Here the goal is a density of 4.221 g/cm³ for ScInSi2O7 (C2), to within 0.020 g/cm³, by adjusting the pressure. I did the calculations with SevenNet-0 in SevenNet. My runs are limited to 0, 3, 6 and 12 GPa, with nothing in between.

I started at 3 GPa and got 4.157 g/cm³. The current value is too low. I went to 12 GPa because pressure raises the density, and that run returned 4.384 g/cm³. A straight line through the last two runs reaches the target at about 5.5 GPa. The nearest setting I can use is 6 GPa, which gives 4.234 g/cm³. This is close enough to 4.221 g/cm³, so no further runs were needed.